My aim was to find the biaxial strain in the (001) plane for which the volume per atom of Hf3Ti2NbC6 (C2/m) comes to 11.652 Å³ with an accuracy of 0.010 Å³. I did this with PET-MAD-S 1.6 in UPET 0.3.1. Runs were possible only at -0.5, 0, +0.5 and +1 %, so I had to choose from these values.

The first calculation was at 0 %, and the result was 11.494 Å³. The value so far was too low. Since stretching a crystal usually gives it more volume, I moved to +0.5 %, which gave 11.575 Å³.

A straight line through the last two runs reaches the target at about +0.98 %. The nearest setting I could use was +1 %, and it gave 11.658 Å³. The result is within the tolerance, which ended the search after three runs.